Screening crystals that contain iridium by net spin moment per atom

Question: which of 12 crystals that contain iridium has a net spin moment per atom of 1.358 μB, within 0.050 μB? The net spin moment per atom is calculated one candidate at a time with r2SCAN in VASP. All geometries come from a prior relaxation with PBEsol. The candidates and their densities of states near the Fermi level, as found in earlier calculations, are as follows.

| candidate | DOS within 0.2 eV of the Fermi level (states/eV per atom) |
|---|---|
| SrCaHfIrO6 (I-4) | 0.339 |
| Co2RhIr (R-3m) | 1.086 |
| Sr2IrS2O2 (I4/mmm) | 0.420 |
| Al3CoNiIr (P3m1) | 0.271 |
| Sr2IrSnO6 (P4/mmm) | 0.219 |
| FeIr2Sn3 (Cmmm) | 0.548 |
| Al4Co2NiIr (Pmm2) | 0.264 |
| Co2NiIr (P4/mmm) | 0.984 |
| Mn2Ir7 (P-31m) | 0.780 |
| CoIr2Ru2 (R3m) | 0.968 |
| MnIr3 (P6_3/mmc) | 1.027 |
| FeNiPtIr (P2/m) | 0.661 |

Earlier results for crystals that contain iridium show that those with a higher density of states near the Fermi level mostly have a larger net spin moment per atom. This guides the choice of the next candidate.

1. The search starts at Sr2IrS2O2, which gives a net spin moment per atom of 0.144 μB.
2. Below target. Next is MnIr3, with a higher density of states near the Fermi level of 1.027 states/eV per atom: 0.525 μB.
3. Too low. Co2RhIr, whose density of states near the Fermi level is 1.086 states/eV per atom, is higher in density of states near the Fermi level and gives 1.321 μB.

The result is close enough to 1.358 μB, and the search ends with this crystal.